Out of 15 crystals of space group P6_3/mmc that contain aluminium, which one comes to a density of 4.518 g/cm³, within 0.200 g/cm³? We check the candidates one after another with PET-OMAD-S in UPET 0.3.1. What we already know is the mean atomic mass of each crystal:

| candidate | mean atomic mass (u) |
|---|---|
| ZrAl2 | 48.40 |
| Al | 26.98 |
| AlInSe3 | 75.74 |
| SrAl2As2 | 58.29 |
| AlInTe3 | 104.92 |
| AlInS3 | 47.60 |
| LiAlGa | 34.55 |
| Al5Co2 | 36.11 |
| YAl3C3 | 29.41 |
| Mo2AlN | 58.22 |
| Zr2AlN | 55.86 |
| SrAl2Bi2 | 111.91 |
| LiAlO2 | 16.48 |
| AlMo3C2 | 56.48 |
| AlC | 19.50 |

Previous results give us a rule of thumb for crystals of space group P6_3/mmc that contain aluminium. When their mean atomic mass is higher, their density is mostly higher too, and this guides the choice. We start with AlC, which comes out at 2.844 g/cm³. The result is below the target, so we turn to a crystal with a higher mean atomic mass, namely ZrAl2 (48.40 u), which gives 4.641 g/cm³. With this result, the search is over: this is the crystal we wanted, found after two runs.